We ask at which biaxial strain in the (111) plane the electronic permittivity of SiPbO3 (cubic perovskite) reaches 5.98, within 0.01, and answer with PBE calculations in VASP. Runs are available at -1.6, -0.8, 0, +0.8 and +1.6 % and at no other setting.

Our first run uses 0 % and returns 5.94.

The result is too low. One point does not fix the direction, so we test +0.8 %, which yields 5.97.

With this the search reaches 5.98 within the tolerance and stops.